### Matching a target mean nearest-neighbour distance within crystals that contain gallium

The task is to find, among 12 crystals that contain gallium, one with a mean nearest-neighbour distance of 2.3808 Å ± 0.0200 Å. The candidates are calculated one after another with CHGNet 0.3.0 in the chgnet package. For all candidates the mean atomic mass is known in advance:

```
candidate	mean atomic mass (u)
AlGa2InP4 (Pm)	50.6
GaIn3Bi4 (P-43m)	156.3
Al2GaN3 (Cm)	27.6
GaCuS2 (I-42d)	49.3
Al2GaP3 (Cm)	36.1
Al8Ga2Sb5AsP4 (C2)	58.1
Ga4Bi3P (P-43m)	117.1
GaBPN (P3m1)	31.4
Al2GaInO6 (P-3m1)	33.5
InGaZnO4 (R3m)	44.8
MnGaNi2 (Heusler)	60.5
AlGaIn2N4 (Pm)	47.8
```

The choice is guided by a trend seen in earlier results for crystals that contain gallium: where the mean atomic mass is higher, the mean nearest-neighbour distance is mostly larger. For GaBPN, chosen first, the result is 1.7852 Å. Since the value falls short of the target, we turn to a crystal with a higher mean atomic mass, MnGaNi2 (60.5 u). Its result is 2.5066 Å. The last two points, taken on a straight line, give about 55.4 u as the mean atomic mass for the target. The nearest remaining crystal is Al8Ga2Sb5AsP4, at 58.1 u, and it yields 2.4672 Å. This is too high, so a crystal with a lower mean atomic mass is taken next: AlGaIn2N4, with 47.8 u. It gives 1.9831 Å. A straight line through the last two results puts the target at a mean atomic mass of about 56.3 u. Of the remaining candidates, AlGa2InP4 comes nearest (50.6 u) and gives 2.3982 Å. The search ends here after five runs: this crystal meets the target.